Using SCAN in VASP, I calculate the mean nearest-neighbour distance of one candidate at a time, looking among 17 crystals that contain gallium for a value of 2.349 Å within 0.020 Å.

Each candidate's mean atomic mass is known in advance. The table gives it.

```
candidate,mean atomic mass (u)
Al3GaInP5 (R3m),42
Al2Ga2SbAs3 (Cmm2),67
GaAlP2 (P-4m2),40
GaInSbN (P3m1),80
GaInAsP (Pmn2_1),73
Ga3InAs4 (P-4m2),78
YGa3 (Cu3Au type),75
AlGa2In3As6 (P31m),80
ZrGa3 (I4/mmm),75
ScAl2Ga2N5 (R3m),31
Ga2SbAs (P-4m2),84
GaIn3As4 (P-43m),89
Ga5SbAs2P2 (Imm2),68
Al3Ga4As6P (R3m),60
AlGaInAs3 (Imm2),73
Ga2Cu3Ag (P3m1),73
ScGaN2 (P4/mmm),36
```

For crystals that contain gallium, earlier results show mean atomic mass and mean nearest-neighbour distance mostly rising together: a higher mean atomic mass usually means a larger mean nearest-neighbour distance. I pick candidates accordingly.

The search begins with Al3GaInP5, with a mean nearest-neighbour distance of 2.377 Å. The result is above the target. Next is GaAlP2, whose mean atomic mass is lower at 40 u. It gives 2.363 Å. This is the crystal I was looking for, so the search ends here.